## Density of Sr2TiRuO6 (P4/mmm) as a function of pressure

Question: at which pressure does the density of Sr2TiRuO6 (P4/mmm) reach 5.854 g/cm³, within 0.010 g/cm³? We answer this with PET-OMat-S calculations in UPET. Runs can be done at 0, 2, 4 and 6 GPa and nowhere else. Any answer has to come from one of these settings.

We start at 0 GPa. The result is 5.658 g/cm³. The last result is too low. The relevant physics is that pressure raises the density. 4 GPa lies on the side this suggests. Its result is 5.791 g/cm³. Drawing a straight line through the last two results gives about 5.9 GPa. The next run is at 6 GPa, the nearest option. The result is 5.853 g/cm³. That is within the tolerance of the target. The search ends here.